Tuning TiSnSe3S (single layer) to a target maximum zone-centre phonon frequency without LO shift by way of the strain along a shortest lattice vector under uniaxial stress

For TiSnSe3S (single layer), the strain along a shortest lattice vector under uniaxial stress is varied until the maximum zone-centre phonon frequency without LO shift is 332.7 cm⁻¹ within 1.0 cm⁻¹. Each run is a PET-OMAD-S calculation in UPET. Runs are possible only at -2, -1, 0, +1 and +2 %.

At 0 % the result is 322.3 cm⁻¹.

The result lies below the target, so a second run at +2 % is needed to find the direction. It gives 312.3 cm⁻¹.

A straight line through the last two runs reaches the target at about -2.1 %. The nearest available setting is -2 %, which gives 332.2 cm⁻¹.

Close enough to 332.7 cm⁻¹, and the search stops here.